# Finding a crystal with the right density among crystals of three elements

Our goal is to find, among 14 crystals of three elements, a crystal with a density of 5.0 g/cm³, to within 0.2 g/cm³. The density is calculated with PBE in Quantum ESPRESSO, one candidate at a time. The mean atomic mass is known for each crystal on the list:

\begin{tabular}{lrr}
\hline
candidate & structure & mean atomic mass (u) \\
\hline
Sc2SeC & P3m1 & 45 \\
GaInO2 & P6\_3/mmc & 54 \\
Al2CdS4 & spinel & 42 \\
W3MoB8 & P3m1 & 61 \\
NaBiSe2 & Imma & 97 \\
AlBi3O6 & Cm & 75 \\
Al5InN6 & C2/m & 28 \\
Re2MoO9 & Cmmm & 51 \\
SnSiO4 & Cmmm & 35 \\
Al2NiRh & P3m1 & 54 \\
LaCo2P2 & I4/mmm & 64 \\
Ti7Al4Ru3 & P4mm & 53 \\
SiGe3O8 & Immm & 31 \\
TiNb3N4 & P-6m2 & 48 \\
\hline
\end{tabular}

Earlier results for crystals of three elements show that those with a higher mean atomic mass mostly have a higher density, and we use this to guide the choice.

First up is TiNb3N4, with a density of 7.4 g/cm³.

Too high. Al5InN6, whose mean atomic mass is 28 u, is lower in mean atomic mass and gives 5.0 g/cm³.

This result is close enough to 5.0 g/cm³, which makes it the crystal we were after.